### Matching a target band gap among crystals of space group I-42d that contain antimony

Among 8 crystals of space group I-42d that contain antimony, which one comes to a band gap of 0.187 eV, within 0.040 eV? To find out, HSE06 calculations are run in VASP, one crystal at a time.

We already have the mean atomic mass for all candidates, as listed here.

```
candidate  mean atomic mass (u)
ZnGeSb2                    95.4
ZnSiSb2                    84.2
MgGeSb2                    85.1
ZnSnSb2                   106.9
CdSnSb2                   118.7
GaAlSb2                    85.1
MgSiSb2                    74.0
CdSiSb2                    96.0
```

Earlier results for crystals of space group I-42d that contain antimony show that those with a higher mean atomic mass mostly have a smaller band gap. This guides the choice of the next candidate. Candidate 1 is MgSiSb2. The calculation gives 1.497 eV. Too high, so a higher mean atomic mass is wanted next. CdSnSb2, with 118.7 u, gives 0.171 eV. This crystal is the one that was looked for, so the search stops here.